Tuning the linear thermal expansion coefficient at 300 K of Ir (fcc) by pressure

Calculations with PET-OMAD-S in UPET 0.3.1 were used to determine at which pressure the linear thermal expansion coefficient at 300 K of Ir (fcc) came to 5.97 ×10⁻⁶/K, within 0.09 ×10⁻⁶/K. Runs were possible at 0, 4, 8 and 12 GPa and at no intermediate or further settings.

Starting at 12 GPa, the first result was 5.17 ×10⁻⁶/K. Since the first run was at the limit of the range and gave too low a value, every remaining candidate lay on one side of it. The following run used 8 GPa and returned 5.26 ×10⁻⁶/K. The result had moved towards the target but fell short, and the next run, at 4 GPa, gave 6.02 ×10⁻⁶/K. Since this fell within the tolerance, the search stopped after three runs. An interpolation between the runs placed exactly 5.97 ×10⁻⁶/K at about 4.26 GPa.